The band gap of MgSnSeS (single layer) as a function of biaxial strain in its plane

At which biaxial strain in its plane does the band gap of MgSnSeS (single layer) reach 1.26 eV, within 0.01 eV? We answer this with WC calculations in FLEUR MaX-R8.1. Before the calculations, each structure was relaxed using PBEsol. Only the settings 0, +0.75, +1.5 and +2.25 % are available for runs.

The search begins at 0 %, with a result of 1.50 eV. The first result, taken at an end of the range, was too high. This leaves only one direction open. Running with +0.75 % gives 1.42 eV. The linear estimate from the last two runs is about +2.25 %. We use the closest setting, +2.25 %, and get 1.26 eV. This meets the target of 1.26 eV within the tolerance, and the search stops.